The question was at which biaxial strain in the (001) plane the density of Si (Ia-3) reaches 2.520 g/cm³, to within 0.007 g/cm³. I've tried to answer it with SCC-DFTB calculations in DFTB+. I should mention that I'm limited to -2, -1, 0, +1 and +2 %, and runs at any other setting aren't possible.

I started at +1 %, which gave 2.482 g/cm³. So far the value had come out too low. As stretching a crystal usually lowers its density, the sensible next step was -1 %, and that run gave 2.555 g/cm³. Drawing a straight line through the last two results gives about 0.0 % for the target. The closest setting I could use was 0 %, and there the result was 2.519 g/cm³. That falls within the tolerance, so no further runs were needed.